### On the biaxial strain in the (010) plane required for a given volume per atom of TiTaSi2 (Immm)

This section seeks the biaxial strain in the (010) plane that brings the volume per atom of TiTaSi2 (Immm) to 15.626 Å³ within 0.020 Å³, using a series of PBE calculations in CP2K. The set of settings at which calculations were possible is limited to 0, +1, +2 and +3 %.

At +2 %, the initial run yields 15.528 Å³.

The value obtained so far is too low. Since stretching a crystal usually gives it more volume, the next run uses +3 %, which gives 15.623 Å³.

This lies within the tolerance around the target of 15.626 Å³, and the search ends after two runs.